The aim is the strain along [010] under uniaxial stress that brings the uniaxial stress of WTe2 (Pmn2_1) to -1.5 GPa within 0.3 GPa. The calculations use r2SCAN+D3(BJ) in VASP. Calculations are available only at -2, -1, +1 and +2 %.

The first run, at +1 %, gives 1.6 GPa. The value so far is too high. Since more stretching needs more tensile stress, the next run used -1 %, which gave -1.6 GPa. This result lies within the tolerance, which ends the search after two runs. An interpolation between the runs puts the setting for exactly -1.5 GPa at about -0.94 %.